Finding the strain along [100] under uniaxial stress at which In4B4Sb5As3 (Pmm2) reaches a target transverse strain

The transverse strain of In4B4Sb5As3 (Pmm2) depends on the strain along [100] under uniaxial stress. Using PBEsol in VASP, we search for the setting that brings it to 0.67 %, within 0.06 %. Calculations can be carried out only at the following settings: -1.5, -0.75, +0.75 and +1.5 %.

A first calculation is made at −0.75 %. The result is 0.30 %. It is known that a crystal that is stretched in one direction usually shrinks across it. With the present value too low, the search therefore continues with −1.5 %, and the result is 0.66 %. The result falls within the tolerance, and the search stops after two runs.